# A crystal with the chosen maximum zone-centre phonon frequency without LO shift among crystals that contain tungsten

The question is which of 10 crystals that contain tungsten has a maximum zone-centre phonon frequency without LO shift of 237.1 cm⁻¹, within 20.0 cm⁻¹. The maximum zone-centre phonon frequency without LO shift is calculated for one candidate at a time with PBEsol in ABINIT 10.8.3.

Earlier calculations provide the mean nearest-neighbour distance for all candidates, listed here.

| candidate | structure | mean nearest-neighbour distance (Å) |
|---|---|---|
| TaW2Mo | F-43m | 2.75 |
| WMo | CsCl type | 2.72 |
| WO3 | ReO3 type | 1.90 |
| AuW | CsCl type | 2.77 |
| WC | rock salt | 2.18 |
| AlRu2W | Heusler | 2.63 |
| ZrWC2 | P-6m2 | 2.23 |
| TaRuW2 | F-43m | 2.72 |
| TaNbW2 | F-43m | 2.78 |
| ReW | CsCl type | 2.70 |

Earlier results for crystals that contain tungsten show that those with a larger mean nearest-neighbour distance mostly have a lower maximum zone-centre phonon frequency without LO shift. This guides the choice of the next candidate. ZrWC2 is calculated first and gives 746.2 cm⁻¹. The result is above the target. I turn to a crystal with a larger mean nearest-neighbour distance, TaNbW2 (2.78 Å), which gives 236.5 cm⁻¹. So this is the crystal that fits the target of 237.1 cm⁻¹. The search ends after two runs.